# Finding the biaxial strain in the (001) plane that gives ZnHgTeSe (Pmm2) a chosen volume per atom

For ZnHgTeSe (Pmm2), I searched for the biaxial strain in the (001) plane that gives a volume per atom of 30.0 Å³ within 0.1 Å³, using calculations with PBE in VASP 6.6.1. My calculations are limited to the settings 0, +1.5, +3 and +4.5 %.

I began with a run at +1.5 %, which gave 30.3 Å³.

Because stretching a crystal usually gives it more volume, and my value was too high, I tried 0 % next and obtained 30.0 Å³.

The result is within the tolerance, which ended the search after two runs.